In search of the right biaxial strain in the (001) plane: the density of TiVO4 (I-4m2)

At which biaxial strain in the (001) plane does the density of TiVO4 (I-4m2) reach 3.896 g/cm³, within 0.005 g/cm³? Calculations with PBE in the unnamed code are used to answer this question. Calculations are available only at the following settings: 0, +1.2, +2.4 and +3.6 %.

A first calculation at +2.4 % yields 3.930 g/cm³.

It is well established that stretching a crystal usually lowers its density. As the current result was too high, the setting +3.6 % was the sensible next choice, and it returned 3.893 g/cm³. With this result inside the tolerance, the search is complete after two runs.